**Which strain along [100] under uniaxial stress gives W2MoO9 (Cmmm) the wanted minimum direct gap**

The target was a minimum direct gap of 1.034 eV for W2MoO9 (Cmmm), within 0.008 eV, reached by varying the strain along [100] under uniaxial stress. The calculations used PBE in VASP. Runs were possible only at -2, -1, 0, +1 and +2 %.

Run 1 was made at -2 % and gave 1.060 eV. The search opened at an extreme setting. The value there exceeded the target, so the next run moved inward to -1 %, which yielded 1.039 eV. This was within the tolerance, and the search for 1.034 eV ended after two runs.